# Finding the biaxial strain in the (111) plane at which Ge7C (P-43m) reaches a given strain normal to the plane

We seek the biaxial strain in the (111) plane at which Ge7C (P-43m) has a strain normal to the plane of -0.374 %. A deviation of 0.080 % is accepted. The strain normal to the plane is calculated with PBEsol, using CP2K. Runs are possible at -1.6, -0.8, +0.8 and +1.6 %, and at no other setting.

At -1.6 %, the starting point, the value is 0.795 %. The current value is too high. We recall that a crystal that is stretched in a plane usually gets thinner across it. This points to -0.8 % as the next setting, and the calculation gives 0.386 %. On a linear estimate, the target lies at about +0.69 %. The nearest setting we can use is +0.8 %. There the value is -0.383 %. This lies within the tolerance of the target, so the search ends.